The biaxial strain in the (001) plane is adjusted until the volume per atom of In6IrSi2O8 (Fm-3m) lies within 0.02 Å³ of 15.43 Å³. Each run uses PBE as implemented in SIESTA 5.4.2. The calculations are available only at the following settings: -3.6, -2.4, -1.2 and 0 %.

A first calculation is made at −3.6 %. It yields 15.28 Å³.

The last result was too low. The correction follows from the fact that stretching a crystal usually gives it more volume. The next run was made at −2.4 %. This gave 15.43 Å³.

The result meets the target of 15.43 Å³ within the tolerance. No further run is needed, and the search ends after two runs.